Search among crystals that contain yttrium for a target effective electron mass

Among 11 crystals that contain yttrium, I searched for one with an effective electron mass within 0.1 mₑ of 2.8 mₑ, calculating the candidates one at a time with PBE in CP2K 2026.2. The structures used here were relaxed beforehand with r2SCAN.

Values of the minimum direct gap from earlier calculations are available for all candidates. They are listed here.

```json
[
  {"candidate": "Y3Ga4N7 (C2/m)", "minimum direct gap (eV)": 1.765},
  {"candidate": "Y2TiSiO7 (Cm)", "minimum direct gap (eV)": 4.412},
  {"candidate": "LaYMgO4 (I4mm)", "minimum direct gap (eV)": 2.859},
  {"candidate": "Y2Mg3As4 (P-43m)", "minimum direct gap (eV)": 1.750},
  {"candidate": "Y3Al4N7 (C2/m)", "minimum direct gap (eV)": 1.769},
  {"candidate": "Ca2YNbO6 (Cc)", "minimum direct gap (eV)": 3.495},
  {"candidate": "LuY2ScO6 (I-42m)", "minimum direct gap (eV)": 1.725},
  {"candidate": "Y2Mg3P4 (P-43m)", "minimum direct gap (eV)": 1.834},
  {"candidate": "YHf2TaO8 (I-4)", "minimum direct gap (eV)": 4.043},
  {"candidate": "Y2ScAlO6 (P4/mmm)", "minimum direct gap (eV)": 2.420},
  {"candidate": "YAlGa2N4 (R3m)", "minimum direct gap (eV)": 1.368}
]
```

I relied on a trend seen in earlier results for crystals that contain yttrium: where the minimum direct gap is larger, the effective electron mass is mostly larger as well.

For the first candidate, YAlGa2N4, the effective electron mass is 0.3 mₑ.

Since the result is too low, the next candidate has a larger minimum direct gap. I chose YHf2TaO8 (4.043 eV), which gives 1.9 mₑ.

The result lies below the target, so the next candidate was Y2TiSiO7, with a larger minimum direct gap of 4.412 eV. Its result is 2.8 mₑ.

This crystal meets the target of 2.8 mₑ, and I ended the search here.